Minimum direct gap of MgZnSnO4 (Imma) as a function of pressure

For MgZnSnO4 (Imma), the pressure that gives a minimum direct gap of 1.585 eV within 0.007 eV is determined with PBEsol, using VASP 6.6.1. Runs are possible only at the following settings: 0, 1.5, 3 and 6 GPa.

The initial calculation is performed at 0 GPa and yields 1.450 eV.
The first run was made at one end of the available settings, and its value was too low. Only settings on one side remain, so 3 GPa was run next. It gave 1.518 eV.
From a straight line through the two most recent results, the target is expected near 6.0 GPa. At 6 GPa, the closest available setting, 1.581 eV is obtained.
The result is close enough to 1.585 eV, so the search is ended. In total, three runs were made.